This search looks for the biaxial strain in the (100) plane that brings the density of Cd4HgTe3S2 (Cm) to 5.75 g/cm³. A deviation of up to 0.01 g/cm³ is accepted. All runs use PBE in VASP. The set of possible settings was limited to -2, -1, 0, +1 and +2 %.

A first calculation at 0 % returns 5.69 g/cm³.

The result so far is too low. It is known that stretching a crystal usually lowers its density. The next run therefore uses -1 %. It gives 5.75 g/cm³. This value meets the target of 5.75 g/cm³ within the tolerance. The search is complete.